Find the biaxial strain in the (100) plane at which HfWO5 (Pm) has a volume per atom of 14.379 Å³, within 0.030 Å³. The runs use PBE in CP2K 2026.2. Only the settings 0, +1, +2 and +3 % can be used for runs.

The first run, at +1 %, gives 14.011 Å³. So far the result is too low, and stretching a crystal usually gives it more volume. This points to +3 %, which gives 14.364 Å³. The result meets the target 14.379 Å³ within the tolerance, so no further run is needed.